A wanted elastic constant C11 among crystals of space group P-6m2

We calculate the elastic constant C11 of 12 crystals of space group P-6m2 one after another, with MACE-MPA-0 in MACE 0.3.16, until one lands within 10.00 GPa of 129.98 GPa. The table lists the volume per atom of every candidate, taken from earlier calculations.

```
candidate  volume per atom (Å³)
KZn4SbO3                   18.5
MnFe7                      10.2
Cs3ICl2                    48.3
KZn4AsO3                   17.3
Zr6AlSiC4                  15.6
Al6CoAg                    15.9
Cr3Fe3Ge2                  11.8
Sc2AlGaO6                  11.0
CoRu7                      13.6
Ga2AgAuO4                  12.6
KZn4BiO3                   19.3
InNi4Ag                    13.8
```

Among crystals of space group P-6m2, earlier results show that a larger volume per atom mostly goes with a lower elastic constant C11. This guides the choice.

1. We start with Ga2AgAuO4. Its elastic constant C11 comes out as 198.96 GPa.
2. Since the value is too high, we choose KZn4AsO3, whose volume per atom is larger at 17.3 Å³. Its result is 128.87 GPa.

The result matches the target of 129.98 GPa within the tolerance. This is the crystal the search looks for.